Which of these 12 crystals that contain antimony has an effective electron mass of 0.078 mₑ, within 0.010 mₑ? The effective electron mass is calculated with r2SCAN in VASP, one candidate at a time. Here is the band gap for each candidate, taken from earlier calculations.

```
candidate           band gap (eV)
InB4Sb4P (I-4)               0.88
Al3InSb2As2 (Cmm2)           0.88
Al8Sb3As2P3 (Pm)             0.97
Al6Sb3AsP2 (Cm)              0.90
Al3InSbP3 (Pmm2)             1.19
Sr6BiSbN2 (Fm-3m)            0.56
Cu3SbS4 (I-43m)              0.55
InAlSb2 (I-42d)              1.01
Al5Ga3Sb4As4 (Pm)            0.37
Al6Sb5P (Pm)                 0.93
Ag6SbPSe6 (R3)               1.08
AlIn4Sb5 (R3m)               0.32
```

The choice is guided by earlier results for crystals that contain antimony, where the effective electron mass is mostly larger when the band gap is larger.

The first candidate is Al3InSbP3, with an effective electron mass of 0.301 mₑ. Since that is too high, we pick Sr6BiSbN2, whose band gap is smaller at 0.56 eV. Its result is 0.218 mₑ. The result is above the target, so the next candidate should have a smaller band gap. Al5Ga3Sb4As4, with 0.37 eV, comes out at 0.091 mₑ. A linear estimate from the last two results points to a band gap of about 0.35 eV. The closest remaining candidate is AlIn4Sb5, at 0.32 eV, and it gives 0.023 mₑ. After four runs, the search ends without a match. Going by the results so far and the rule behind the search, the crystal we want should have a band gap between 0.32 eV and 0.37 eV, but none of the untried candidates falls in that range. The nearest result was Al5Ga3Sb4As4's, at 0.091 mₑ.